Finding the strain along [11-20] under uniaxial stress that gives MgGeN2 (R-3m) the wanted maximum zone-centre phonon frequency without LO shift

For MgGeN2 (R-3m), we look for the strain along [11-20] under uniaxial stress at which the maximum zone-centre phonon frequency without LO shift comes to 668.7 cm⁻¹, allowing 0.5 cm⁻¹ either way. We use PBEsol in VASP for each calculation. One practical point before we go on: calculations can be done only at -1, -0.5, 0, +0.5 and +1 %.

The calculation at 0 % comes first and gives 670.2 cm⁻¹.

That is too high, and one run alone does not tell us which way to go, so we make a second run at +0.5 %. It gives 669.0 cm⁻¹.

This falls within the tolerance, so the search is finished.